This section describes a search for the pressure at which the calculated lattice parameter a of LiNbO2 (P6_3/mmc) equals 2.874 Å within 0.003 Å. All runs used PBEsol as implemented in VASP 6.6.1. Runs are available at 0, 4, 8 and 16 GPa and at no other settings.

Starting at 0 GPa, we obtain 2.891 Å.

Because pressure usually shortens the lattice parameters, a result that is too high points towards 4 GPa. The calculation at that setting gives 2.875 Å. As this falls within the tolerance, the search stops, having taken two runs in total.